The study seeks the share of Ge replaced by Ti at which GeO2 (P3_221) has a volume per atom of 16.50 Å³, within 0.30 Å³. We run SevenNet-0 in SevenNet 0.13.0 to find it. Runs are available at 0, 33.3, 66.7 and 100 % and at no other setting.

A first calculation at 100 % gives 20.13 Å³. The opening run at the edge of the range returns a value above the target. That leaves settings on one side only, and 33.3 % comes next, with a result of 16.35 Å³. With this the search reaches 16.50 Å³ within the tolerance and stops. Between the runs, the value would reach exactly 16.50 Å³ at about 35.9 %.